Finding the share of W replaced by Ta that gives WB (I4_1/amd) a chosen distance to the site's neighbours

At what share of W replaced by Ta does the distance to the site's neighbours of WB (I4_1/amd) reach 2.3810 Å, within 0.0010 Å? We answer this with calculations using PET-OMat-S in UPET. Only the following settings are available for runs: 0, 5, 12.5 and 25 %.

The first run, at 25 %, gives 2.3920 Å. The result at the extreme setting exceeds the target, which leaves settings on a single side. Of these, 12.5 % is the next to run, and it returns 2.3841 Å. If the value changes linearly, the target lies at about 7.6 %. So we take 5 %, the nearest setting, and find 2.3813 Å. We have reached the target of 2.3810 Å within the tolerance, which ends the search.